The aim is to find the biaxial strain in the (0001) plane that brings the mean nearest-neighbour distance of K2TaNbO6 (R3m) to 2.106 Å, within 0.001 Å. This is done by a sequence of calculations with PET-OMat-S in UPET 0.3.1. The settings open to calculation are restricted to 0, +0.75, +1.5 and +2.25 %.

The starting point is 0 %, for which 2.109 Å is found. A value that is too high was obtained in the first run, which used the end point of the range of settings. The remaining settings all lie on one side of it, and +0.75 % is taken next. It gives 2.106 Å. The deviation from the target of 2.106 Å is within the tolerance, so the search stops here, after two runs in all.